Calculations with PET-MAD-S 1.6 in UPET 0.3.1 serve to determine the strain along [110] under uniaxial stress at which Cs3AlF6 (Fm-3m) reaches a volume per atom of 19.837 Å³, within 0.004 Å³. Calculations can be carried out only at the following settings: -1, -0.5, 0, +0.5 and +1 %.

At +0.5 %, the first run gives 19.815 Å³.

Physically, stretching a crystal usually gives it more volume. The value so far being too low, the next run uses +1 % and produces 19.836 Å³. The search is complete, since this value is within the tolerance.